Among 10 crystals that contain chlorine, one with a Young's modulus of 33.7 GPa, within 2.0 GPa, is to be found. Candidates are calculated one by one with SevenNet-l3i5 in SevenNet 0.13.0.

Earlier calculations give the mean nearest-neighbour distance of each candidate, listed in the table below.

\begin{tabular}{lrr}
\hline
candidate & structure & mean nearest-neighbour distance (Å) \\
\hline
Mg2SnPCl3 & P4/mmm & 2.705 \\
Cs2TaCl6 & Fm-3m & 2.725 \\
Cs2LiLuCl6 & R-3m & 2.814 \\
Na2BrCl & P4/mmm & 2.935 \\
KBe2BCl2O3 & R32 & 1.794 \\
Cu2ICl & Pmc2\_1 & 2.434 \\
Na2HCl & R-3m & 2.651 \\
CsKHCl & P4mm & 2.916 \\
BaSrCl2F2 & Imma & 2.767 \\
Cd4CCl4 & I4/mmm & 2.621 \\
\hline
\end{tabular}

For crystals that contain chlorine, earlier results suggest that the Young's modulus tends to be lower when the mean nearest-neighbour distance is larger. We let this guide the search.

A calculation for Cd4CCl4 comes first and yields 27.7 GPa. Too low. We therefore choose Cu2ICl, whose mean nearest-neighbour distance is smaller (2.434 Å), and find 34.1 GPa. This crystal meets the requirement, and we stop here after two runs.